**Crystals that contain gallium: screening by bulk modulus**

The aim is to find, among 12 crystals that contain gallium, one with a bulk modulus of 82.1 GPa (tolerance 3.0 GPa). Candidates are calculated one by one using MACE-MPA-0 in MACE.

Earlier calculations give the following values of formation energy for the candidates:

```
candidate               formation energy (eV/atom)
GaBAsN (P3m1)                                -0.20
TiMnGa2 (Pmmm)                               -0.31
GaB3SbAs3 (Ima2)                              0.20
YGaIn2N4 (Pm)                                -0.43
Ga2PN (P-4m2)                                -0.23
Ga5SbP4 (I-4)                                -0.36
Al2GaInSb4 (Pm)                              -0.14
AlGa2SbAs2 (C2)                              -0.30
Ga5AsP4 (Imm2)                               -0.42
Al2GaIn3Cu6O12 (P-31m)                       -1.54
GaInBi2 (P3m1)                                0.03
GaTlAsP (Ima2)                               -0.08
```

Earlier results for crystals that contain gallium show that those with a higher formation energy mostly have a lower bulk modulus, and this guided the choice of candidates.

A first calculation for Al2GaIn3Cu6O12 returns 128.9 GPa.

The value is above the target, so YGaIn2N4 is chosen for its higher formation energy of -0.43 eV/atom. Its result is 107.1 GPa.

Too high. Moving to a higher formation energy, the search takes GaTlAsP, at -0.08 eV/atom, which returns 57.9 GPa.

On a linear estimate the target corresponds to a formation energy of about -0.25 eV/atom. Among those left, Ga2PN lies closest with -0.23 eV/atom. Its result is 80.0 GPa.

As this is close enough to the target of 82.1 GPa, no further crystals were examined.